Using VASP and PBE+U, the volume per atom is calculated for candidates from a set of 15 crystals that contain selenium, one at a time, until a value within 0.70 Å³ of 25.63 Å³ is found.

The following table gives the mean atomic mass of every candidate, which is available in advance.

\begin{tabular}{lr}
\hline
candidate & mean atomic mass (u) \\
\hline
SrGd2ZnSe5 (I4/mcm) & 95.82 \\
EuLu2Se4 (Pnma) & 116.83 \\
Zn2SeS (P3m1) & 60.45 \\
Pr2GdSe3N (Pnma) & 98.57 \\
Eu3B2Se6 (C2/c) & 86.48 \\
Ca2VSeO6 (I4/m) & 30.61 \\
RbGdSiSe4 (P2\_12\_12\_1) & 83.81 \\
GdGaSe2O (Pca2\_1) & 80.18 \\
Sr4Co6SeO16 (Fmm2) & 38.48 \\
CsGdHgSe3 (Cmcm) & 121.28 \\
CsVSe2O6 (Cc) & 43.78 \\
ZnPbSeS (P3m1) & 95.90 \\
CrSeO3F (P2\_1/c) & 32.99 \\
MnCdSe2 (Cm) & 81.32 \\
Ba2CoSeO6 (I4/mmm) & 50.86 \\
\hline
\end{tabular}

For crystals that contain selenium, earlier results indicate that mean atomic mass and volume per atom mostly rise together: a higher mean atomic mass goes with a larger volume per atom. This relation is used to select candidates. The search begins with EuLu2Se4, which gives 26.80 Å³. To lower the result, Pr2GdSe3N is chosen, whose mean atomic mass is lower (98.57 u). Its value is 25.73 Å³. Pr2GdSe3N meets the target with 25.73 Å³. The search required two runs.